We want to find the pressure at which Ga3InO6 (Cm) has a lattice parameter b of 3.082 Å, give or take 0.008 Å. The runs use PET-OMAD-S in UPET 0.3.1. Only the following settings are available for runs: 0, 3, 6, 9 and 12 GPa.

To begin, we calculate at 12 GPa. The result is 3.018 Å. The result so far is too low. Since pressure usually shortens the lattice parameters, the next run moves to 6 GPa, which gives 3.054 Å. Drawing a straight line through the last two points puts the target near 1.3 GPa. We run at 0 GPa, the closest setting we can use, and get 3.172 Å. Since the runs at 0 GPa and 6 GPa bracket the target, the next run is at 3 GPa, in between. The result is 3.078 Å. The result falls within the tolerance, which completes the search.